**Which of the crystals that contain titanium has the wanted density**

This entry searches 12 crystals that contain titanium for one whose density is 5.1 g/cm³ to within 0.1 g/cm³. Candidates are calculated one after another with PBE, using VASP 6.6.1.

For each candidate, the table gives the mean atomic mass, which is known in advance.

| candidate | mean atomic mass (u) |
|---|---|
| TiNbAl4CuRu (P-4m2) | 51.7 |
| TiMoSi4 (F222) | 42.7 |
| TiCu2Ag (I-4m2) | 70.7 |
| LuTiAl2O6 (P4/mmm) | 37.3 |
| TiAl7Rh3W (P312) | 60.8 |
| BaTiO3 (I4/m) | 46.6 |
| Ti2Ni2Si3Ge (Pm) | 46.3 |
| Ba2TiSnO6 (Pmm2) | 53.7 |
| TiAlAg (P3m1) | 60.9 |
| TiSi3O8 (C2) | 21.7 |
| Hf2TiSi3C6 (P31m) | 46.8 |
| TiWSi4 (Amm2) | 57.3 |

Among crystals that contain titanium, a higher mean atomic mass has generally gone together with a higher density in earlier results, which helps to decide which candidate to try. The search opens with TiCu2Ag, for which the result is 8.0 g/cm³. To bring the result down, a crystal with a lower mean atomic mass is needed, and Ti2Ni2Si3Ge, with a mean atomic mass of 46.3 u, gives 5.4 g/cm³. A straight line through the last two results puts the target at a mean atomic mass of about 43.5 u. Of the candidates left, TiMoSi4 comes nearest, at 42.7 u, and gives 5.1 g/cm³. The value is close enough to the target of 5.1 g/cm³, so the search ends with this crystal.